Using PBE+D3(BJ) in GPAW 26.7.0, we search for the biaxial strain in the (0001) plane at which the mean nearest-neighbour distance of Sn3Se2S4 (P-3m1) equals 2.6282 Å within 0.0020 Å. Calculations can be run at -1.5, -0.75, 0, +0.75 and +1.5 % and at no other settings.

Starting at 0 % gives 2.6189 Å. So far the result is too low, and stretching a crystal usually moves its atoms apart. The search therefore moves to +1.5 %, giving 2.6351 Å. A straight line through the last two runs reaches the target at about +0.86 %. The nearest available setting, +0.75 %, gives 2.6273 Å. 2.6273 Å at +0.75 % meets the target of 2.6282 Å. Total: three runs.